## Finding the share of Cl replaced by Br that gives Cs2SnI3Cl3 (Fmm2) a chosen density

The question here is at which share of Cl replaced by Br the density of Cs2SnI3Cl3 (Fmm2) reaches 3.905 g/cm³, within 0.020 g/cm³. We answer it with PBE calculations in VASP. The list of possible settings is short: 0, 33.3, 66.7 and 100 %. Nothing outside that list can be run.

Starting at 0 %, we get 3.783 g/cm³. Starting at the edge of the available settings gave a value below what we want. Nothing lies past that edge, so the search can only continue inward, with 66.7 %. That run gives 4.036 g/cm³.

From the last two runs, a linear estimate says about 32 %. We go to 33.3 %, as close as we can get, and the result is 3.914 g/cm³. That falls within the tolerance, so we are done.